Biaxial strain in the (001) plane required for a target volume per atom of TiTa3Co8 (P-4m2)

Target: a volume per atom of 11.68 Å³ for TiTa3Co8 (P-4m2), within 0.02 Å³, set by biaxial strain in the (001) plane. Runs use PBEsol in VASP. Calculations are available only at -3, -2, -1 and 0 %.

Starting at 0 % gives 12.06 Å³. The current value is too high. It is known that stretching a crystal usually gives it more volume, so the search moves to -1 % and obtains 11.93 Å³. By a straight line through the last two results, the target lies at about -2.9 %. Run at the nearest setting, -3 %: 11.68 Å³. This meets the target within the tolerance, and no further runs are needed.